We have 13 crystals that contain rubidium, and we want to find one with a volume per atom of 22.3 Å³, within 0.9 Å³. The volume per atom is calculated with r2SCAN in VASP 6.6.1, one candidate at a time. For each candidate, the mean atomic mass is already available. The table below lists it.

| candidate | structure | mean atomic mass (u) |
|---|---|---|
| RbZn2BO3F2 | R32 | 34.8 |
| RbI | rock salt | 106.2 |
| RbKCd2F6 | Fm-3m | 46.3 |
| RbTl6Au4 | P-6m2 | 190.9 |
| RbSn2Sb3O12 | R-3 | 48.9 |
| RbLiSO | P3m1 | 35.1 |
| RbF | zinc blende | 52.2 |
| RbS3Br | R3m | 52.3 |
| RbWAs2F | P4/mmm | 87.6 |
| Rb2SeBr6 | Fm-3m | 81.0 |
| RbSrCO3F | P-6m2 | 36.0 |
| Rb2Li2SeS | P4mm | 49.3 |
| Rb2PbPBr | Cmmm | 97.8 |

When we choose among the candidates, a pattern from earlier results helps. In crystals that contain rubidium, those with a higher mean atomic mass mostly also have a larger volume per atom.

To begin, we calculate Rb2SeBr6 and obtain a volume per atom of 33.3 Å³. To bring the value down, a crystal with a lower mean atomic mass is needed. RbLiSO, with a mean atomic mass of 35.1 u, gives 22.8 Å³. This matches the target of 22.3 Å³, so this crystal is the one we were looking for. The search took two runs.